Among 16 films that contain lithium, we look for one with an ionisation energy within 0.1 eV of 3.8 eV. Calculations with PBEsol in VASP are run for one candidate at a time. Earlier calculations give the band gap of each candidate, as listed in the table below.

```json
[
  {"candidate": "NaLiAsPN4(100)", "crystal structure": "I-4", "film": "12.4 Å", "band gap (eV)": 1.174},
  {"candidate": "LiScTe2(11-20)", "crystal structure": "R3m", "film": "6.9 Å", "band gap (eV)": 1.073},
  {"candidate": "LiInO2(11-20)", "crystal structure": "R-3m", "film": "6.4 Å", "band gap (eV)": 1.549},
  {"candidate": "LiBiTeSe(100)", "crystal structure": "Pmn2_1", "film": "4.5 Å", "band gap (eV)": 1.218},
  {"candidate": "Na3LiAgBr2Cl3(100)", "crystal structure": "Imm2", "film": "6.0 Å", "band gap (eV)": 1.354},
  {"candidate": "LiI(001)", "crystal structure": "–", "film": "15 Å, Li at the surface", "band gap (eV)": 4.244},
  {"candidate": "LiInSi2O6(001)", "crystal structure": "C2/c", "film": "10.1 Å", "band gap (eV)": 1.649},
  {"candidate": "Li9BiSb2(001)", "crystal structure": "Immm", "film": "20.8 Å", "band gap (eV)": 0.669},
  {"candidate": "LiCuBr2(100)", "crystal structure": "Pmn2_1", "film": "8.0 Å", "band gap (eV)": 2.093},
  {"candidate": "NaLi5P2(11-20)", "crystal structure": "P3m1", "film": "6.5 Å", "band gap (eV)": 0.943},
  {"candidate": "LiGaO2(100)", "crystal structure": "Pna2_1", "film": "8.1 Å", "band gap (eV)": 1.992},
  {"candidate": "Na3Li2Cl5(001)", "crystal structure": "–", "film": "14 Å, Li at the surface", "band gap (eV)": 4.860},
  {"candidate": "LiAlO2(001)", "crystal structure": "P4_12_12", "film": "4.7 Å", "band gap (eV)": 3.505},
  {"candidate": "BaLiTeF(100)", "crystal structure": "P4/nmm", "film": "4.5 Å", "band gap (eV)": 2.209},
  {"candidate": "CaLi4MgSi2(11-20)", "crystal structure": "R3m", "film": "9.0 Å", "band gap (eV)": 0.187},
  {"candidate": "LiMnPO4(100)", "crystal structure": "I-4", "film": "9.7 Å", "band gap (eV)": 1.588}
]
```

For films that contain lithium, earlier results show that band gap and ionisation energy mostly rise together: a larger band gap usually means a higher ionisation energy. The choice follows from this. Our first choice is LiScTe2(11-20), and its ionisation energy is 5.3 eV. This is too high, so the next candidate should have a smaller band gap: CaLi4MgSi2(11-20), with 0.187 eV. It gives 3.5 eV. A straight line through the last two results puts the target at a band gap of about 0.335 eV. Among the remaining candidates, Li9BiSb2(001) comes nearest, with 0.669 eV, and gives 3.8 eV. This crystal meets the target of 3.8 eV within the tolerance, so it is the one we wanted.